# Finding the biaxial strain in the (001) plane that gives AlIn4As4P (Cm) a target minimum direct gap

At which biaxial strain in the (001) plane does the minimum direct gap of AlIn4As4P (Cm) come to 0.562 eV, within 0.010 eV? To answer this, r2SCAN calculations are run in VASP 6.6.1 at several settings. Calculations are possible at -1, 0, +1 and +2 %. Settings in between these values are not covered.

The first run, at 0 %, gives 0.629 eV. This is above the target, and a single run does not show which way to move, so a second run is made at +1 %. It gives 0.594 eV. From the last two runs, a linear estimate puts the target at about +1.9 %. The run is made at +2 %, the nearest available setting, and gives 0.533 eV. Since +1 % and +2 % are neighbours among the available settings and their results bracket 0.562 eV without either being within the tolerance, no setting satisfies the search. The best available is +2 %, at 0.533 eV. Linear interpolation gives about +1.5 % for the target.

Here is the complete set of runs from this workflow, arranged by the order of execution.

| strain (%) | minimum direct gap (eV) |
|---|---|
| 0 | 0.629 |
| 1 | 0.594 |
| 2 | 0.533 |